I wanted to find the biaxial strain in the (001) plane at which Ni2AuSn (P4/mmm) had a Fermi velocity of 3.958 ×10⁵ m/s, to within 0.020 ×10⁵ m/s, and ran PBE calculations in the unnamed code to find it. Only the settings 0, +1.2, +2.4 and +3.6 % were available for runs, so I could not check anything in between.

At 0 %, the first result was 3.647 ×10⁵ m/s. The result from the first run, made at an end setting, was too low. Because no setting existed past that end, the search could only continue in one direction, and +1.2 % gave 3.814 ×10⁵ m/s. The last two runs, joined by a straight line, pointed to about +2.2 %. The closest setting I could use was +2.4 %, and it gave 3.954 ×10⁵ m/s. The result was within the tolerance, which ended the search after three runs.